### On the strain along [100] under uniaxial stress required for a given volume per atom of V3Bi3N8 (Pm)

The aim is to find the strain along [100] under uniaxial stress at which the volume per atom of V3Bi3N8 (Pm) equals 16.34 Å³, within a tolerance of 0.01 Å³. The calculations use PET-OMat-S in UPET. The set of settings at which calculations were possible is limited to -2.4, -1.6, -0.8 and 0 %.

The first calculation, at -1.6 %, gives 16.22 Å³.

The value obtained so far is too low. Since stretching a crystal usually gives it more volume, the next run uses 0 %, which gives 16.34 Å³. With this result inside the tolerance, the search is complete after two runs.